**Mean nearest-neighbour distance of Ge (diamond) as a function of share of Ge replaced by Si**

Using SevenNet-0 in SevenNet, I searched for the share of Ge replaced by Si at which Ge (diamond) has a mean nearest-neighbour distance of 2.391 Å, within 0.003 Å. Calculations are possible at 0, 12.5, 62.5, 75 and 100 % only, and at no other setting.

My first run was at 100 %, and the result is 2.366 Å. My first run used a setting at one end of the range, and its value came out too low. That leaves only the settings on one side, so I ran 62.5 % next. It gives 2.389 Å. The result meets the target of 2.391 Å within the tolerance, so the search ends after two runs.